**Selection by minimum direct gap among crystals of space group P-6m2 that contain nitrogen**

Of 10 crystals of space group P-6m2 that contain nitrogen, the one whose minimum direct gap equals 1.135 eV to within 0.080 eV is to be identified. Calculations are done singly, with HSE06 using VASP 6.6.1. Structural relaxation was carried out separately, with r2SCAN, before the present calculations.

The mean atomic mass of each candidate, known beforehand, is given in the table below.

| candidate | mean atomic mass (u) |
|---|---|
| ScAlN2 | 24.99 |
| La2TiS2N2 | 59.69 |
| Sc3GaN4 | 32.58 |
| La2HfS2N2 | 78.35 |
| GaInN2 | 53.14 |
| Sc5GaN6 | 31.55 |
| Al5GaN6 | 24.06 |
| La2ZrS2N2 | 65.88 |
| Y5GaN6 | 49.86 |
| GaIn5N6 | 60.66 |

Previous results for crystals of space group P-6m2 that contain nitrogen point to an opposing tendency, namely that a higher mean atomic mass mostly accompanies a smaller minimum direct gap. This informs the choice.

Starting with La2HfS2N2, the result was 0.924 eV. The value lies below the target. The next calculation was for La2ZrS2N2, which has a lower mean atomic mass (65.88 u), and the result was 1.144 eV. The result matches the target of 1.135 eV, so this is the crystal that was looked for. The search took two runs.